**Finding the biaxial strain in the (0001) plane at which GaInAsP (R3m) reaches a given volume per atom**

To find the biaxial strain in the (0001) plane that gives GaInAsP (R3m) a volume per atom of 25.00 Å³ within 0.06 Å³, I ran PBE calculations in ABINIT 10.8.3. Runs are possible only at -1.5, -0.75, 0, +0.75 and +1.5 %.

Starting at 0 % gives 25.15 Å³. The value so far is too high. Since stretching a crystal usually gives it more volume, the next run was -1.5 %, which gave 24.59 Å³. A linear estimate through the last two runs gives about -0.40 %. -0.75 % is the nearest setting there, with 24.87 Å³. No setting reaches the target of 25.00 Å³ within the tolerance. The target lies between the results for -0.75 % and 0 %, which are neighbouring settings, but neither result is close enough. The closest is -0.75 %, at 24.87 Å³. A straight line between the two results reaches 25.00 Å³ at about -0.40 %.